Biaxial strain in the (11-20) plane as a control on the in-plane stress of TaNbC (P-3m1)

To determine the biaxial strain in the (11-20) plane that gives TaNbC (P-3m1) an in-plane stress of -4.32 GPa (within 0.80 GPa), I performed calculations with LDA in SIESTA. Calculations are available only at the following settings: -1.5, -0.75, +0.75 and +1.5 %.

At +1.5 %, the starting point, the result is 7.49 GPa.

The search has so far produced a value that is too high. As more stretching needs more tensile stress, the setting to try next is -0.75 %. Its result is -3.99 GPa. The search ends at -0.75 % with -3.99 GPa, within tolerance of the target, after two runs.